**Searching films that contain cobalt for a target density of states near the Fermi level**

Which of 10 films that contain cobalt reaches a density of states near the Fermi level of 1.225 states/eV per atom, to within 0.020 states/eV per atom? Candidates are calculated in turn with PBE in VASP 6.6.1. Earlier calculations give the mean nearest-neighbour distance of each candidate, listed in the table below.

```
candidate       crystal structure                     film  mean nearest-neighbour distance (Å)
CoPt(101)                  P4/mmm                    8.7 Å                                 2.57
AlCo2Si2(0001)              P-3m1                   18.5 Å                                 2.31
Ti2Co(0001)                     –  14 Å, Co at the surface                                 2.55
CoGe(100)                    C2/m                   11.6 Å                                 2.37
Fe3Co(010)                   Cmmm                    4.0 Å                                 2.39
Co2Rh(11-20)            CdI2 type                    5.2 Å                                 2.42
VAlCoCu(110)                 P4mm                    7.8 Å                                 2.40
CoB(100)                        –   8 Å, Co at the surface                                 1.93
Al2CoNi2(010)                Imm2                    3.5 Å                                 2.39
TiCo(110)               CsCl type                    4.2 Å                                 2.39
```

The choice is guided by earlier results for films that contain cobalt: in these, a larger mean nearest-neighbour distance mostly comes with a higher density of states near the Fermi level. Calculation starts with Al2CoNi2(010), whose density of states near the Fermi level comes out at 1.159 states/eV per atom. This is too low, so a crystal with a larger mean nearest-neighbour distance is next: VAlCoCu(110), with 2.40 Å. It gives 0.830 states/eV per atom. With VAlCoCu(110), the result moved the wrong way, a sign that the mean nearest-neighbour distance does not determine everything. The search proceeds nonetheless. Since the result falls short of the target, the next choice is CoPt(101), whose mean nearest-neighbour distance of 2.57 Å is larger. It yields 1.215 states/eV per atom. This is the crystal sought, and the search ends.